**Minimum direct gap of Ge3SnO8 (C2/m) as a function of biaxial strain in the (001) plane**

This entry determines the biaxial strain in the (001) plane at which the minimum direct gap of Ge3SnO8 (C2/m) reaches 0.712 eV, within 0.020 eV, using PBE calculations in GPAW. Of all possible settings, only -1, -0.5, 0, +0.5 and +1 % are covered by calculations.

The search begins at +0.5 %, with a result of 0.788 eV. Too high, and with only one point the trend is unknown. A run at 0 % gives 0.864 eV. A straight line through the last two runs reaches the target at about +1.00 %. The nearest available setting is +1 %, which gives 0.722 eV. Here the result is close enough to 0.712 eV to fall within the tolerance, which ends the search.